**Finding the strain along [0001] under uniaxial stress at which Li (R-3m) reaches a given Fermi velocity**

At which strain along [0001] under uniaxial stress does the Fermi velocity of Li (R-3m) come to 7.72 ×10⁵ m/s, to within 0.01 ×10⁵ m/s? We answer this question with AM05 calculations in Elk. It should be mentioned that the crystal structures had been relaxed with PBEsol before these values were calculated. The search is restricted to the settings at which runs can be performed, namely -1, 0, +1 and +2 %.

Starting at 0 %, we obtain 7.68 ×10⁵ m/s. Because the value is too low and its dependence on the setting is not yet known, a second run follows at +1 %. It gives 7.72 ×10⁵ m/s. This agrees with the target within the tolerance, and the search concludes.